### Finding a crystal with a wanted minimum direct gap among crystals that contain zirconium

This search covers 10 crystals that contain zirconium. The aim is a minimum direct gap of 1.5 eV, with a tolerance of 0.1 eV, and the minimum direct gap is computed with optB88-vdW in CP2K for one candidate at a time. The crystal structures were relaxed beforehand with r2SCAN+D3(BJ), a different method from the one used for these values. The following table lists the mean atomic mass of each candidate, known before the search.

| candidate | structure | mean atomic mass (u) |
|---|---|---|
| ZrSe3 | P2_1/m | 82.0 |
| ZrS2 | R-3m | 51.8 |
| Zr2HfS6 | P-3m1 | 61.5 |
| ZrSe2 | R-3m | 83.1 |
| ZrO2 | R-3m | 41.1 |
| ZrHf2SeS5 | P3m1 | 76.4 |
| ZrHfSn2S8 | Pm | 63.6 |
| ZrHf2Se4S2 | Cm | 92.0 |
| ZrHf2TiSe8 | P2 | 94.0 |
| ZrHf2Te2S4 | C2/m | 92.4 |

A useful guide comes from earlier results for crystals that contain zirconium: where the mean atomic mass is higher, the minimum direct gap is mostly smaller.

The first candidate is ZrHf2SeS5, and its minimum direct gap comes out as 1.1 eV.

That is too low, so the next candidate should have a lower mean atomic mass. We chose Zr2HfS6, whose mean atomic mass is 61.5 u, and it gives 1.5 eV.

The result lies close enough to 1.5 eV, which makes this crystal the one we wanted. The search ended after two runs.